At what thickness of a hydrogen-capped film with (100) faces does SiGe (Pmma) have an electron affinity of 3.290 eV, within 0.030 eV? vdW-DF-cx runs in SIESTA 5.4.2 are used to find out. Before these calculations, all structures had been relaxed with PBE. Runs are possible only at 4, 5.9, 7.9 and 9.9 Å.

At 4 Å, the first result is 2.850 eV.

Already at an end of the range, the first run gave a value that is too low. That leaves settings on one side only. Next is 7.9 Å, which gives 3.277 eV. That is within the tolerance of the target, so the search ends.